Finding a crystal with the wanted longitudinal speed of sound among crystals that contain oxygen

The question is which of 10 crystals that contain oxygen has a longitudinal speed of sound of 6.59 km/s, within 0.06 km/s. I calculated candidates one at a time using MACE-MPA-0 in MACE.

This table gives the mean atomic mass of each candidate, known before the search.

| candidate | structure | mean atomic mass (u) |
|---|---|---|
| K2SrSb2O7 | I4/mmm | 43.44 |
| GdYO2 | R3m | 69.54 |
| Ba2RuBiO6 | Fm-3m | 68.07 |
| AlInO3 | Cc | 37.96 |
| KBaNbPbO6 | F-43m | 57.25 |
| LaAl2BiO6 | R3 | 49.78 |
| Sc3InO6 | R-3 | 34.57 |
| Sr3HfTa2O9 | Cmmm | 63.15 |
| CuScO2 | R-3m | 35.12 |
| BaSrSb2O6 | Cm | 56.45 |

Earlier results for crystals that contain oxygen show that those with a higher mean atomic mass mostly have a lower longitudinal speed of sound. I used this to guide the choice. The first candidate is AlInO3, and its longitudinal speed of sound comes out as 5.75 km/s. Since the result is below the target, I picked Sc3InO6, with a lower mean atomic mass of 34.57 u. Its result is 7.54 km/s. Linear estimate: mean atomic mass of about 36.37 u. Nearest candidate left: CuScO2 (35.12 u), result 6.61 km/s. This is the crystal I was looking for, so the search ends here.